At what strain along [11-20] under uniaxial stress does Ga2Tl2TeSe3 (P3m1) have a volume per atom of 28.863 Å³, within 0.030 Å³? This is determined by calculation, using PET-MAD-S 1.6+D3(BJ) in UPET. For this study, calculations are possible at -2.4, -1.2, 0, +1.2 and +2.4 % and at no other setting.

The first run, at 0 %, gives 28.538 Å³. The value so far is too low. Since stretching a crystal usually gives it more volume, the next setting is +1.2 %, on the side this indicates. It gives 28.697 Å³. A straight line through the last two runs reaches the target at about +2.5 %. The nearest available setting is +2.4 %, which gives 28.844 Å³. The value falls within tolerance, which concludes the search after three runs.